Out of 14 crystals that contain calcium, which one has a formation energy of -0.944 eV/atom within 0.090 eV/atom? Candidates are calculated one at a time with PBEsol in VASP to answer this.

Here are the values of mean nearest-neighbour distance for the candidates, all from earlier calculations:

| candidate | structure | mean nearest-neighbour distance (Å) |
|---|---|---|
| SrCaBi | I4/mmm | 3.254 |
| CaZn2AsP | P2/m | 2.504 |
| SrCaPb2Se6 | I-42m | 2.753 |
| CaSi2 | I4_1/amd | 2.548 |
| SrCaSn2O6 | Amm2 | 2.124 |
| Ca6Ti2CoNiO12 | R32 | 2.061 |
| Sr5CaBi2N2 | I4/mmm | 2.747 |
| Ca4AlGa3Si4H4 | P3m1 | 2.070 |
| Ca2N | R-3m | 2.405 |
| CaMgO2 | Pmn2_1 | 2.080 |
| CaGa2 | P6_3/mmc | 2.742 |
| CaTiCd4Sb4 | P2/m | 2.893 |
| Ca3MnReO7 | I4mm | 2.011 |
| Ca3In2As4 | Pnnm | 2.755 |

In earlier results for crystals that contain calcium, those with a larger mean nearest-neighbour distance have mostly had a higher formation energy as well, and this guides the choice here.

The search begins with CaZn2AsP, for which the formation energy is -0.370 eV/atom.

The result is too high, so a crystal whose mean nearest-neighbour distance is smaller comes next. That is Ca2N (2.405 Å), which gives -0.856 eV/atom.

This crystal fits the requirement, so no further candidates need to be checked.